For MgO (rock salt), the share of Mg replaced by Ga is sought at which the lattice parameter a equals 4.319 Å within a tolerance of 0.003 Å. The lattice parameter a is calculated with SevenNet-0 using SevenNet. Calculations are available only at 0, 3.7, 6.25 and 12.5 %.

Starting at 0 %, the calculation gives 4.255 Å.

A value that is too low at the very edge of the range leaves only one direction open. Accordingly, 6.25 % is tried next, with a result of 4.285 Å.

The last two results, joined by a straight line, point to about 13.3 %. The nearest available setting is used, at 12.5 %, and gives 4.317 Å.

This is within the tolerance of the target, and the search ends here.

For reference, all runs are collected in the table below in chronological order.

```
share replaced (%)  a (Å)
0                   4.255
6.25                4.285
12.5                4.317
```